# Biaxial strain in the (0001) plane as a handle on the maximum zone-centre phonon frequency without LO shift of CuCl (wurtzite)

For CuCl (wurtzite), the task is to tune the biaxial strain in the (0001) plane until the maximum zone-centre phonon frequency without LO shift is 270.69 cm⁻¹ to within 1.00 cm⁻¹. The calculations were done with PET-OMat-S in UPET 0.3.1. For reference, the setup only allows runs at -3, -1.5, 0 and +1.5 %.

At 0 %, the first calculation comes out at 253.69 cm⁻¹.
That falls short of the target. To find the direction, the second run is at −3 %, giving 270.47 cm⁻¹.
That sits within the tolerance of the target, so no further runs are needed. Total: two runs.